# Searching films with (10-10) faces that contain nitrogen for a target density of states near the Fermi level

Here we go through 12 films with (10-10) faces that contain nitrogen, calculating the density of states near the Fermi level of one at a time with PBE in VASP, until one reaches 0.448 states/eV per atom within 0.010 states/eV per atom. The table below lists the mean nearest-neighbour distance of each candidate, taken from earlier calculations.

| candidate | crystal structure | film | mean nearest-neighbour distance (Å) |
|---|---|---|---|
| Zr2HfN3(10-10) | – | 8 Å, Hf at the surface | 2.23 |
| ZrTi2N3(10-10) | P-3m1 | 5.4 Å | 1.96 |
| ZrTiN2(10-10) | R-3m | 5.4 Å | 2.00 |
| Nb2SiN3(10-10) | P-3m1 | 9.9 Å | 1.93 |
| TiNb2CN2(10-10) | P-3m1 | 10.7 Å | 2.06 |
| Ta3V2N5(10-10) | – | 8 Å, V at the surface | 2.05 |
| VMoN2(10-10) | P-3m1 | 7.3 Å | 2.03 |
| TaNb2N3(10-10) | – | 8 Å, Ta at the surface | 2.15 |
| TiMoN2(10-10) | P-3m1 | 9.9 Å | 2.09 |
| Zr2TaN3(10-10) | – | 8 Å, Ta at the surface | 2.21 |
| VN(10-10) | NiAs type | 7.1 Å | 2.01 |
| HfTi2N3(10-10) | P-3m1 | 10.7 Å | 2.06 |

The choice is guided by a trend seen in earlier results for films with (10-10) faces that contain nitrogen: a larger mean nearest-neighbour distance mostly means a lower density of states near the Fermi level.

1. For VN(10-10), the first candidate, the density of states near the Fermi level is 0.674 states/eV per atom.
2. Too high, so we pick a larger mean nearest-neighbour distance. For Zr2HfN3(10-10), with 2.23 Å, we get 0.386 states/eV per atom.
3. A linear estimate from the last two results places the target near a mean nearest-neighbour distance of 2.18 Å. The closest remaining candidate is Zr2TaN3(10-10), with 2.21 Å. It gives 0.329 states/eV per atom.
4. With Zr2TaN3(10-10), we moved away from the target, which the rule of thumb did not predict. The mean nearest-neighbour distance alone does not decide the outcome. The search continues. We need a higher value, so we choose TiMoN2(10-10) with its smaller mean nearest-neighbour distance of 2.09 Å. It gives 0.444 states/eV per atom.

This crystal is the one we were looking for.